The pressure at which YInPt2P (P4/nmm) reaches a set density of states near the Fermi level

This section looks for the pressure that gives YInPt2P (P4/nmm) a density of states near the Fermi level of 0.490 states/eV per atom, within 0.007 states/eV per atom. All runs use LDA+SOC in the unnamed plane-wave code. The structures used here come from an earlier relaxation with PBEsol. Calculations are available only at 0, 5, 10 and 15 GPa.

At 0 GPa, the first run gives 0.628 states/eV per atom. The first run used an extreme setting. Its value was too high. Only settings on one side remain. The next run uses 5 GPa. It gives 0.579 states/eV per atom. A straight line through the last two runs reaches the target at about 14.1 GPa. The nearest available setting is 15 GPa. It gives 0.491 states/eV per atom. The tolerance is met. The search took three runs in total.

For reference, the following table gives every run in the order in which it was made.

```
pressure (GPa)	DOS within 0.2 eV of the Fermi level (states/eV per atom)
0	0.628
5	0.579
15	0.491
```